**FeNi (P4/mmm): finding the thickness of a film with (110) faces that gives a target surface energy**

The aim is to find the thickness of a film with (110) faces at which the surface energy of FeNi (P4/mmm) reaches 2.594 J/m², within 0.004 J/m². Calculations with MACE-MPA-0 in MACE are used to answer this. Runs can be performed at 3.5, 7, 10.5 and 14 Å, and at no settings in between.

At 7 Å, the first calculation gives a value of 2.572 J/m².

This is too low, and a single run does not show which direction to go, so a second run is made at 3.5 Å. It gives 2.080 J/m².

The result moved away from the target, and the search turns to 14 Å, on the opposite side, which yields 2.593 J/m².

This is within the tolerance of the target, so the search ends here.